Out of 12 crystals of four elements, which one has a formation energy of −1.27 eV/atom, within 0.10 eV/atom? We calculate formation energy one candidate at a time with AM05 in SIESTA. Earlier calculations give us the volume per atom for each candidate, listed here:

| candidate | volume per atom (Å³) |
|---|---|
| BaCaSn2O6 (P4/mmm) | 13.8 |
| K2FeCuCl6 (P4/mmm) | 23.2 |
| Ta2SbPS2 (Cm) | 18.6 |
| Ag2PdGeO4 (I-4m2) | 12.1 |
| V2ZnCdO7 (C2) | 13.1 |
| Al2GaInSb4 (R3m) | 30.8 |
| La6ZnInC2 (P4/mmm) | 27.5 |
| Sr2TaRuO6 (P4/mmm) | 12.6 |
| ZrSi2GeO8 (Cmm2) | 9.5 |
| BaSrSn2Se6 (Imm2) | 29.4 |
| Sr2ZrMnO6 (P4/mmm) | 12.7 |
| Zn4Te2SeS (Pm) | 25.1 |

So to pick the next candidate, we lean on what earlier results show for crystals of four elements: those with a larger volume per atom mostly have a higher formation energy. We begin with La6ZnInC2 and get a formation energy of −0.15 eV/atom. The value being too high, the search turns to K2FeCuCl6, which has a smaller volume per atom (23.2 Å³). Its calculated value is −1.23 eV/atom. That's within the tolerance of the target, so we have found our crystal.